Worked solution: matching the density of PbO2 (rutile) by choice of share of Pb replaced by Mo

Problem: at which share of Pb replaced by Mo does the density of PbO2 (rutile) reach 9.41 g/cm³, within 0.20 g/cm³? I answer this with r2SCAN calculations in VASP. For the calculations, I am limited to 0, 25, 50, 75 and 100 %.

I start at 100 %, which gives 6.18 g/cm³. I began with the setting at the end of the range. The value there is too low, so the remaining candidates all lie on one side, and I continue with 50 %, which gives 7.05 g/cm³. The last step went the right way but not far enough, so I go on to 0 %. It gives 9.34 g/cm³. With this I have met the target of 9.41 g/cm³ after three runs.